Using the unnamed code and r2SCAN, the change in volume per atom of 12 point defects in crystals that contain carbon is calculated candidate by candidate until one reaches 3.0 % within 0.1 %. For each candidate, the distance to the site's neighbours from earlier calculations is listed here.

```
candidate  crystal structure                      defect  mean distance to neighbours (Å)
Ti2C                    R-3m   F-doped, cell of 36 atoms                            2.223
SiC              zinc blende  Mg-doped, cell of 54 atoms                            2.098
CaCdC2O6                 R-3  Ag-doped, cell of 40 atoms                            2.338
Ta2Nb4C3                  Cm  Mo-doped, cell of 27 atoms                            2.162
TaSi4C5                 P3m1  Ga-doped, cell of 40 atoms                            2.029
VSiC2                   P3m1  Bi-doped, cell of 48 atoms                            2.311
Nb2C               CdI2 type  Si-doped, cell of 27 atoms                            2.371
Si3Ge3SnC               Pmm2                    16.7% Al                            2.169
Zr2Al4C5                R-3m   N-doped, cell of 33 atoms                            2.056
TiAlMo2C2           P6_3/mmc                     6.25% V                            2.034
Si2Ge3C                 P3m1  Ga-doped, cell of 54 atoms                            2.332
Ta2GaC              P6_3/mmc  Sn-doped, cell of 32 atoms                            2.994
```

Earlier results for point defects in crystals that contain carbon show that those with a larger distance to the site's neighbours mostly have a larger change in volume per atom. This guides the choice of the next candidate.

The first candidate is Si3Ge3SnC with 16.7% Al, whose change in volume per atom comes out as 0.6 %. As the value falls short of the target, the next candidate should have a larger distance to the site's neighbours. This is Si-doped Nb2C, at 2.371 Å, which gives 3.0 %. Here we have found the crystal in question, and no further run is needed.